## Share of Bi replaced by Sb required for a given lattice parameter a of Bi6Te3Se4S2 (P-1)

Calculations with r2SCAN+D3(BJ) in VASP determine which share of Bi replaced by Sb brings the lattice parameter a of Bi6Te3Se4S2 (P-1) to 7.12 Å, within 0.01 Å. The settings at which a run can be performed are 0, 33.3, 50, 83.3 and 100 %, and no intermediate values are available.

The search starts at 100 %, which gives 7.07 Å. Because the starting setting lies at the edge of the range and its result is too low, the remaining settings all lie on one side. Of these, 83.3 % is run next and yields 7.12 Å. This meets the target of 7.12 Å within the tolerance, and the search is complete after two runs.